# Which of the crystals that contain gallium meets the formation energy requirement

Among 10 crystals that contain gallium, the task is to find one with a formation energy of -1.20 eV/atom, within 0.06 eV/atom. The formation energy is calculated with PBEsol in Quantum ESPRESSO, one candidate at a time.

For each candidate, the mean atomic mass is already known and is given in the following table.

```json
[
  {"candidate": "ScGaAs2O8", "structure": "P-4", "mean atomic mass (u)": 33},
  {"candidate": "AlGa5P6", "structure": "R3", "mean atomic mass (u)": 47},
  {"candidate": "MgGa3InCdO8", "structure": "R3m", "mean atomic mass (u)": 42},
  {"candidate": "YAl6GaN8", "structure": "C2/m", "mean atomic mass (u)": 27},
  {"candidate": "Sc2Al2GaP5", "structure": "Imm2", "mean atomic mass (u)": 37},
  {"candidate": "Al2Ga3InSb6", "structure": "P31m", "mean atomic mass (u)": 92},
  {"candidate": "AlGaFePd", "structure": "P4mm", "mean atomic mass (u)": 65},
  {"candidate": "Sc3Ga2N5", "structure": "R-3m", "mean atomic mass (u)": 34},
  {"candidate": "Ga5SbAs2N2", "structure": "P1", "mean atomic mass (u)": 65},
  {"candidate": "Ga5As4N", "structure": "Imm2", "mean atomic mass (u)": 66}
]
```

Since earlier results for crystals that contain gallium mostly pair a higher mean atomic mass with a higher formation energy, the mean atomic mass of each candidate serves as a guide to its formation energy.

Starting with AlGa5P6, the calculated formation energy is -0.43 eV/atom. The result is above the target. We therefore move to a crystal with a lower mean atomic mass, namely YAl6GaN8 (27 u), which gives -1.16 eV/atom. The result lies within the tolerance, which makes this the crystal the search set out to find.